Which of 9 crystals that contain tungsten has a volume per atom of 14.425 Å³, within 0.200 Å³? Candidates are calculated one at a time with PET-OMAD-S in UPET 0.3.1.

The mean atomic mass is available for all candidates and appears in the following table.

```
candidate	mean atomic mass (u)
TiAg2WO6 (R3)	54.3
ZrTaWSi6 (P2)	69.4
WO3 (Imma)	58.0
Al3Ga3WO12 (R3)	35.0
WP2 (C2/m)	81.9
VW3Si6Ge2 (C2/m)	76.4
WMoSi4 (Cmmm)	65.4
TaWMo2As4 (Pmm2)	107.0
WSi2GeO8 (Pm)	36.7
```

We rely on a trend found in earlier results for crystals that contain tungsten. A higher mean atomic mass there mostly comes with a larger volume per atom. This trend informs which candidate to try. The search starts with TaWMo2As4, which gives 16.094 Å³. The value lies above the target. The next choice is WP2, with a lower mean atomic mass of 81.9 u. It gives 14.477 Å³. This crystal meets the target within the tolerance. The search is complete.